The volume per atom of SiGe (Ama2) was calculated with VASP 6.6.1 at the PBE level for several values of the share of Ge replaced by C, until a value of 11.040 Å³ was reached within 0.500 Å³. No runs are possible at settings other than 0, 25, 50, 75 and 100 %.

A first run at 25 % gave 18.760 Å³. As the result exceeded the target and one run does not indicate the direction, a second calculation was performed at 75 %, yielding 13.290 Å³. A linear estimate from the previous two runs suggests 96 %. Accordingly, 100 % was chosen as the nearest available setting, yielding 11.347 Å³. This result agrees with the target within the tolerance, so that no further runs were required.